To find out which pressure gives KScPb2O6 (Amm2) a mean nearest-neighbour distance of 2.155 Å, within 0.003 Å, we carry out a series of r2SCAN calculations in VASP 6.6.1. Calculations are available only at the following settings: 0, 4, 8 and 12 GPa.

The search opens with a run at 0 GPa, which gives 2.169 Å. The value so far is too high. Since pressure usually brings the atoms closer together, the next setting to try is 4 GPa, which gives 2.153 Å. With that, the target is met within the tolerance, and the search ends. For reference, an interpolation between the runs gives about 3.50 GPa for exactly 2.155 Å.